Among 15 crystals that contain oxygen, one with a maximum zone-centre phonon frequency without LO shift of 685.5 cm⁻¹ (within 20.0 cm⁻¹) is sought. Candidates are calculated one after the other with PBEsol in VASP 6.6.1.

Values of mean nearest-neighbour distance known from earlier calculations are listed below for each candidate:

```
candidate                  mean nearest-neighbour distance (Å)
HfTiO4 (I-4m2)                                            1.98
Mg2HfTiO6 (Fm-3m)                                         2.09
LuGaO3 (R-3)                                              2.00
Ba2HfO4 (I4/mmm)                                          2.24
ScAlGa2O6 (R3)                                            1.92
LiGaSiO4 (C2/m)                                           1.74
Hf2SnO6 (Immm)                                            2.17
YAuSO (P3m1)                                              2.17
Sr2PtSO6 (C2/m)                                           1.89
SbAsO4 (I4_1/a)                                           1.83
NaLiAl2O4 (C222_1)                                        1.85
Ba2BiSbO6 (R-3)                                           2.19
NiSb2O6 (P-31m)                                           2.02
TiGeO3 (cubic perovskite)                                 2.08
Ba2SrPbO (P4/mmm)                                         2.88
```

Earlier results for crystals that contain oxygen indicate that those with a larger mean nearest-neighbour distance mostly have a lower maximum zone-centre phonon frequency without LO shift, and the choice was guided by this.

Starting with Ba2SrPbO, a value of 202.9 cm⁻¹ is found. As the result is below the target, Ba2BiSbO6 was chosen next for its smaller mean nearest-neighbour distance (2.19 Å). This gives 664.9 cm⁻¹. Too low a value is obtained, so the search moves to a smaller mean nearest-neighbour distance. Hf2SnO6, at 2.17 Å, gives 657.6 cm⁻¹. Contrary to the rule of thumb, Hf2SnO6 moved the result away from the target. Mean nearest-neighbour distance alone does not decide the outcome, and the search goes on. As the result is below the target, TiGeO3 was chosen next for its smaller mean nearest-neighbour distance (2.08 Å). This gives 579.3 cm⁻¹. Against expectation from mean nearest-neighbour distance, the result for TiGeO3 is further off. Thus mean nearest-neighbour distance is not all that counts, and the search proceeds. To bring the result up, ScAlGa2O6 was tried, having a smaller mean nearest-neighbour distance of 1.92 Å. It gives 674.7 cm⁻¹. With the target of 685.5 cm⁻¹ matched within tolerance, the search ends at this crystal after five runs.